## Finding the pressure that gives Zn2Sn3O8 (C2/m) a desired lattice parameter c

At which pressure does the lattice parameter c of Zn2Sn3O8 (C2/m) come to 5.4551 Å, within 0.0020 Å? We settle this by calculations with PET-OMat-S in UPET 0.3.1. Calculations are available only at the following settings: 0, 1.5, 3 and 4.5 GPa.

Starting at 0 GPa, the result is 5.4696 Å.

With the result too high, we can rely on a simple physical fact: pressure usually shortens the lattice parameters. The setting that this suggests next is 1.5 GPa, and it gives 5.4551 Å. With 5.4551 Å at 1.5 GPa, the target of 5.4551 Å is met, and the search ends after two runs.